Task: among 11 crystals of space group R-3m, find one whose density is 3.327 g/cm³, within 0.300 g/cm³. The density comes from PBEsol calculations in GPAW, done one at a time.

The table below gives the mean atomic mass of each candidate, known in advance.

```json
[
  {"candidate": "BaCuCl2F2", "mean atomic mass (u)": 51.63},
  {"candidate": "LaPt2Si", "mean atomic mass (u)": 139.29},
  {"candidate": "Li4PCl", "mean atomic mass (u)": 15.70},
  {"candidate": "Sr2N", "mean atomic mass (u)": 63.08},
  {"candidate": "Pd3Bi2Te2", "mean atomic mass (u)": 141.77},
  {"candidate": "NaTaP2", "mean atomic mass (u)": 66.47},
  {"candidate": "BaGaAg2", "mean atomic mass (u)": 105.70},
  {"candidate": "RbLaS2", "mean atomic mass (u)": 72.12},
  {"candidate": "TiSn3S8", "mean atomic mass (u)": 55.04},
  {"candidate": "NaBiSe2", "mean atomic mass (u)": 97.48},
  {"candidate": "FePtSi4", "mean atomic mass (u)": 60.54}
]
```

Earlier results for crystals of space group R-3m show that those with a higher mean atomic mass mostly have a higher density. This guides the choice of the next candidate.

NaTaP2 is calculated first. The result is 5.921 g/cm³.

The value lies above the target, so the next candidate needs a lower mean atomic mass. BaCuCl2F2, with 51.63 u, gives 3.778 g/cm³.

Since the value is too high, Li4PCl is chosen next for its lower mean atomic mass, 15.70 u. It gives 1.447 g/cm³.

The search ends without a match. Based on the results so far and the rule that guided the search, the wanted crystal should have a mean atomic mass between 15.70 u and 51.63 u. None of the untried candidates falls in that range. The closest result was that of BaCuCl2F2, at 3.778 g/cm³.